## Adjusting the biaxial strain in the (0001) plane to obtain a chosen density for GaGe2SbTe5 (P3m1)

This study searches for the biaxial strain in the (0001) plane that brings the density of GaGe2SbTe5 (P3m1) to 6.542 g/cm³, to within 0.020 g/cm³, using rev-vdW-DF2 calculations in VASP 6.6.1. Runs can be performed at -3, -1.5, 0, +1.5 and +3 %, and at no settings in between.

Starting from 0 %, the first result is 6.334 g/cm³. At this point the result is too low. It is known that stretching a crystal usually lowers its density. This points the search toward -1.5 %, where the value is 6.425 g/cm³. From the last two runs, a linear estimate puts the target at about -3.4 %. The closest setting available is -3 %, and there the result is 6.528 g/cm³. That value is close enough to the target of 6.542 g/cm³, and no further runs are needed.